At which biaxial strain in the (001) plane does the density of ZrHfCu2Si4 (P4mm) come to 6.935 g/cm³? The answer is found by calculations with PET-OMat-S in UPET. A deviation of up to 0.020 g/cm³ is accepted. Runs are possible only at the following settings: -2, -1, 0, +1 and +2 %.

Run one uses 0 %. It yields 6.863 g/cm³.

The value so far is too low. Since stretching a crystal usually lowers its density, the next setting is taken from the side this points to. That setting is -1 %. It gives 6.939 g/cm³.

The result is close enough to the target. The search finishes after two runs.

The exact target of 6.935 g/cm³ corresponds to about -0.95 %, interpolated from the runs.